## Search among crystals of space group Pm that contain sulfur for a target effective hole mass

The question is which of 11 crystals of space group Pm that contain sulfur has an effective hole mass of 0.26 mₑ, within 0.03 mₑ. The effective hole mass is calculated for one candidate at a time with GLLB-SC in GPAW 26.7.0. All structures had been relaxed beforehand, with PBE.

Values of band gap, known for each candidate from previous calculations, are summarised in the following table.

| candidate | band gap (eV) |
|---|---|
| Ge2TeS | 0.654 |
| Zn3Be2Te3SeS | 1.204 |
| MgHg3SeS3 | 0.716 |
| Cd3HgSe2S2 | 0.971 |
| Zn7HgSe4S4 | 1.985 |
| Pb2TeS | 1.160 |
| Zn8Te3Se3S2 | 1.056 |
| MgSnPb4Se2S4 | 0.649 |
| MgSnPb4Se5S | 0.595 |
| Ba5Sr3Zn4S12 | 4.029 |
| Cd3PbSe2S2 | 1.607 |

The candidates were chosen with the help of a trend seen in earlier results for crystals of space group Pm that contain sulfur: where the band gap is larger, the effective hole mass is mostly larger as well.

First, Zn7HgSe4S4 is tried, giving 0.38 mₑ. Since the value is too high, a smaller band gap is looked for. Cd3PbSe2S2 (1.607 eV) is chosen and gives 0.98 mₑ. The rule of thumb is not followed by Cd3PbSe2S2, whose result lies further from the target. Other factors than the band gap must play a part, and the search is continued. With the result above the target, MgSnPb4Se5S is calculated next, as its band gap of 0.595 eV is smaller. This yields 0.15 mₑ. Following a straight line through the last two results, a band gap of about 0.729 eV should fit. MgHg3SeS3, with 0.716 eV, is the nearest remaining and gives 0.22 mₑ. Too low a value is found, so the search moves to a larger band gap. For Cd3HgSe2S2, with 0.971 eV, 0.24 mₑ is obtained. The target of 0.26 mₑ is met within the tolerance, so this crystal is the one that was looked for.